For 12 crystals that contain scandium, PET-OMat-S calculations in UPET determine the maximum zone-centre phonon frequency without LO shift one crystal at a time until one matches 183.66 cm⁻¹ within 20.00 cm⁻¹. The following table lists the bulk modulus for each candidate, taken from earlier calculations.

| candidate | structure | bulk modulus (GPa) |
|---|---|---|
| Sc3InC | Pm-3m | 95.1 |
| ScAlFe2O6 | R3 | 188.6 |
| ScAgSe2 | P4/mmm | 74.7 |
| YScAlN3 | C2/m | 177.2 |
| LaScBi2O6 | R3 | 77.7 |
| ScIn3C3 | P6_3/mmc | 106.4 |
| ScTaC2 | R-3m | 230.8 |
| ScAl | CsCl type | 76.6 |
| ScMn6Si3Sn3 | P-6m2 | 113.8 |
| Y3Sc4AlN8 | Pmmm | 174.9 |
| Sc2Ga3InN6 | P31m | 140.1 |
| YScPb | I4/mmm | 57.5 |

Among crystals that contain scandium, a higher bulk modulus mostly goes with a higher maximum zone-centre phonon frequency without LO shift, according to earlier results. The search uses this to pick candidates.

For Sc2Ga3InN6, the first candidate, the calculation yields 631.85 cm⁻¹.

Too high, so we choose YScPb, whose bulk modulus is lower at 57.5 GPa. Its result is 202.00 cm⁻¹.

This crystal reaches the target of 183.66 cm⁻¹ within the tolerance, and the search stops.